This section identifies which of 9 sodium-doped crystals has a change in volume per atom of 0.44 %, within 0.10 %. The change in volume per atom is calculated for one candidate at a time with PET-OMat-S+D3(BJ) in UPET. The distance to the site's neighbours of every candidate is known from earlier calculations and is given in the following table.

\begin{tabular}{lrrr}
\hline
candidate & crystal structure & defect & mean distance to neighbours (Å) \\
\hline
LiTaO3 & R3c & Na-doped, cell of 40 atoms & 2.32 \\
MgTe & wurtzite & Na-doped, cell of 36 atoms & 2.93 \\
InSe & R3m & Na-doped, cell of 28 atoms & 2.90 \\
Ca2Nb2O7 & Fd-3m & Na-doped, cell of 44 atoms & 2.39 \\
InAs & zinc blende & Na-doped, cell of 32 atoms & 2.71 \\
LiHF2 & R-3m & Na-doped, cell of 64 atoms & 2.22 \\
KMgF3 & cubic perovskite & Na-doped, cell of 35 atoms & 2.80 \\
Li7TaO6 & R3 & Na-doped, cell of 28 atoms & 2.18 \\
InCdAgSe3 & Cm & Na-doped, cell of 36 atoms & 2.74 \\
\hline
\end{tabular}

Earlier results for sodium-doped crystals show that those with a larger distance to the site's neighbours mostly have a smaller change in volume per atom. This trend guides the choice of candidates.

Na-doped Li7TaO6 is taken first and gives 3.59 %. This is too high, so a crystal with a larger distance to the site's neighbours is taken next: Na-doped KMgF3, whose distance to the site's neighbours is 2.80 Å. It gives -1.00 %. A result below the target calls for a crystal with a smaller distance to the site's neighbours. The next candidate, Na-doped Ca2Nb2O7 (2.39 Å), gives 0.40 %. This crystal is therefore the one sought, and the search ends.